**Setting biaxial strain in the (11-20) plane to reach a chosen mean nearest-neighbour distance in MnB2 (P6/mmm)**

The mean nearest-neighbour distance of MnB2 (P6/mmm) is to be brought to 1.8652 Å, within 0.0030 Å, by adjusting the biaxial strain in the (11-20) plane. All runs use PBE in the unnamed plane-wave code. Calculations are available only at the following settings: -3.6, -2.4, -1.2 and 0 %.

At 0 %, the initial calculation yields 1.9024 Å. At this stage the result is too high. It is known that stretching a crystal usually moves its atoms apart. The search therefore moves to -2.4 %, where the value is 1.8642 Å. With this result inside the tolerance, the search stops. Interpolation between the calculated points gives about -2.34 % for a value of exactly 1.8652 Å.